**Which pressure brings AlGe2SbTe5 (P3m1) to the wanted density**

To find the pressure at which the density of AlGe2SbTe5 (P3m1) comes to 6.07 g/cm³ (within 0.01 g/cm³), I did a series of rev-vdW-DF2 calculations with CP2K 2026.2. For the setting itself, the options are limited to 0, 0.5, 1 and 1.5 GPa.

The run at 0 GPa came first, with 5.85 g/cm³. With the current value too low, and given that pressure raises the density, the sensible next step was 0.5 GPa. It produced 5.93 g/cm³.

Drawing a straight line through the last two results puts the target near 1.38 GPa, so I went to the closest setting, 1.5 GPa, and got 6.06 g/cm³. The target is met at 1.5 GPa, with 6.06 g/cm³, and the search took three runs.